The search seeks, among 10 crystals that contain antimony, one with a maximum zone-centre phonon frequency without LO shift of 380 cm⁻¹ to within 20 cm⁻¹, calculating each candidate in turn with SevenNet-0 in SevenNet 0.13.0. For each candidate, the volume per atom from earlier calculations is as follows.

| candidate | structure | volume per atom (Å³) |
|---|---|---|
| AlInSbAs | Pm | 29.630 |
| Al2GaBSb3N | Amm2 | 21.574 |
| Ga3InSbAs3 | Amm2 | 26.730 |
| AlGaSbAs | Pmm2 | 26.720 |
| Sr4RuSbO8 | C2/m | 14.884 |
| In2Cu3Sb | Amm2 | 19.165 |
| AlGa3InSb5 | Imm2 | 31.366 |
| LaLu2SbO6 | R32 | 14.657 |
| Al6SbAs2P3 | C2 | 22.849 |
| CoCuSbP | P3m1 | 15.732 |

Candidates are selected according to a trend among crystals that contain antimony: earlier results show that a larger volume per atom mostly goes with a lower maximum zone-centre phonon frequency without LO shift.

The first calculation, of AlInSbAs, yields 301 cm⁻¹. Too low, so the search turns to a smaller volume per atom, choosing Ga3InSbAs3 (26.730 Å³), which gives 211 cm⁻¹. The value for Ga3InSbAs3 runs against the expected trend, and volume per atom alone does not determine the outcome. To raise the result, Al2GaBSb3N, with a smaller volume per atom of 21.574 Å³, is calculated next: 598 cm⁻¹. A straight line through the last two results puts the target at a volume per atom of about 24.478 Å³. Of those left, Al6SbAs2P3 comes nearest (22.849 Å³) and gives 390 cm⁻¹. It is thus the crystal sought, found after four runs.